# Which pressure gives the wanted density for Si4SnC5 (R3m)

At which pressure does the density of Si4SnC5 (R3m) equal 4.214 g/cm³, within 0.010 g/cm³? Calculations with GFN1-xTB in tblite 0.8.0 settle it. Settings are fixed in advance. They are 0, 3, 6, 9 and 12 GPa, and runs are possible at these only.

The opening run uses 0 GPa. It yields 4.149 g/cm³.

The value so far is too low. It is known that pressure raises the density. The next setting is therefore 6 GPa. It gives 4.268 g/cm³.

A straight line through the last two runs reaches the target at about 3.3 GPa. The nearest available setting is 3 GPa. It gives 4.210 g/cm³.

The target is met. The search ends here, after three runs.